### Finding a crystal with a given refractive index among crystals of two elements

This section searches 11 crystals of two elements for one with a refractive index of 2.77, to within 0.05. Candidates are calculated one at a time with r2SCAN in the unnamed code.

Earlier calculations give the band gap for each candidate, as shown in the following table.

```
candidate    structure  band gap (eV)
SiO2            P3_221           6.60
Al4C3             R-3m           1.71
In2O3             R-3c           1.80
SnO2            P3_221           2.40
MgF2            rutile           8.07
La2Se3           P-3m1           2.16
ZrO2          P4_2/nmc           4.60
SiS2             I-42d           3.53
Li3As            Fm-3m           1.63
ZnTe       zinc blende           1.79
SiC             P6_3mc           2.60
```

Earlier results suggest a useful rule for crystals of two elements: where the band gap is larger, the refractive index is mostly lower. The search followed this rule in choosing candidates.

1. The search begins with SiO2, for which the calculation gives 1.54.
2. This is too low, so a crystal with a smaller band gap is tried next: Li3As, whose band gap is 1.63 eV. It gives 2.73.

The search is complete with Li3As, which reaches 2.73 and so meets the target of 2.77 after two runs.